# Selecting from crystals of two elements by minimum direct gap

The task is to find, among 8 crystals of two elements, one whose minimum direct gap equals 1.82 eV within 0.07 eV. Calculations with HSEsol in VASP are done one candidate at a time. The geometries were not relaxed with the same method. They had been relaxed with HSE06+D3 in advance.

The mean atomic mass requires no new calculation. The table shows it for every candidate.

```json
[
  {"candidate": "AuCl3 (P2_1/c)", "mean atomic mass (u)": 75.8},
  {"candidate": "HgBr (I4/mmm)", "mean atomic mass (u)": 140.2},
  {"candidate": "HgI (I4/mmm)", "mean atomic mass (u)": 163.7},
  {"candidate": "SbS2 (C2/m)", "mean atomic mass (u)": 62.0},
  {"candidate": "MoS2 (P6_3/mmc)", "mean atomic mass (u)": 53.4},
  {"candidate": "HgF (I4/mmm)", "mean atomic mass (u)": 109.8},
  {"candidate": "HgCl (I4/mmm)", "mean atomic mass (u)": 118.0},
  {"candidate": "ZrSe2 (R-3m)", "mean atomic mass (u)": 83.1}
]
```

For crystals of two elements, earlier results indicate that the mean atomic mass and the minimum direct gap tend to rise together. This informs which candidate to try.

1. The first candidate is SbS2. Its minimum direct gap comes out as 1.40 eV.
2. The value is too low. A higher mean atomic mass is called for, so ZrSe2 comes next (83.1 u). The result is 1.79 eV.

With this result the target is met. The search ends here.